VASP calculations with G0W0@PBE guide the search. The target is a minimum direct gap of 1.28 eV for Si3Ge (R3m), within 0.04 eV. We vary the biaxial strain in the (0001) plane. We take the structures as relaxed with PBE. Only a fixed set of settings is available: -3, -1.5, 0 and +1.5 %.

We begin with 0 %. This gives 1.67 eV.

This is above the target. We do not yet know the direction, so a second run at +1.5 % follows. It yields 1.27 eV. This meets the target of 1.28 eV. The search ends.